The task is to find, among 11 crystals that contain niobium, a crystal whose density is 5.62 g/cm³ within 0.20 g/cm³. Each candidate is calculated in turn with MACE-MPA-0, using MACE. For all candidates, the mean atomic mass is known in advance:

```
candidate,structure,mean atomic mass (u)
LaNbGe2O8,I-4m2,42
NbCoPtSi2,I-4m2,81
NbSi2BiO8,I-4m2,41
ZrNbN,P3m1,66
NbBiO4,I4_1/a,61
Ba3NbRhO7,I4mm,60
ZrTiNb2O8,I-42m,38
HfNb2CN2,P-3m1,67
Li2TaNbO6,Amm2,38
ScNbB4,Pmmm,30
Ta3Nb3P4C2,P-3m1,81
```

Among crystals that contain niobium, a higher mean atomic mass mostly goes with a higher density, as earlier results show. The search uses this to pick candidates.

Starting with Li2TaNbO6, the density comes out as 4.34 g/cm³. The value falls short of the target. A crystal with a higher mean atomic mass is next, NbSi2BiO8 with 41 u, and it gives 5.60 g/cm³. This is the crystal sought. It was found after two runs.